# Which biaxial strain in the (100) plane gives Ba2HfTiO6 (Amm2) the minimum direct gap we want?

At which biaxial strain in the (100) plane does the minimum direct gap of Ba2HfTiO6 (Amm2) reach 5.089 eV, within 0.020 eV? We answer this with GLLB-SC calculations in GPAW 26.7.0. For the geometry, we used structures that had already been relaxed with PBEsol. Keep in mind that runs exist for -1.5, -1, -0.5 and 0 % only.

At −1.5 %, the first calculation gives 4.849 eV. Our first run sat at the end of the range of settings, and its value came out too low. Only settings on one side remain, so we try −1 % next, which gives 4.951 eV. Fitting a straight line through the last two runs gives about −0.32 % for the target. The next run is therefore at −0.5 %, the nearest available setting, and gives 5.046 eV. The result moved the right way without reaching the target. A run further on, at 0 %, gives 5.143 eV. No setting reaches the target. The neighbouring settings −0.5 % and 0 % give results on either side of 5.089 eV, but neither is within the tolerance. The closest is −0.5 %, with 5.046 eV. A straight line between the two results reaches 5.089 eV at about −0.28 %.

The table gives the complete set of runs described above, from first to last.

```
strain (%)	minimum direct gap (eV)
-1.5	4.849
-1	4.951
-0.5	5.046
0	5.143
```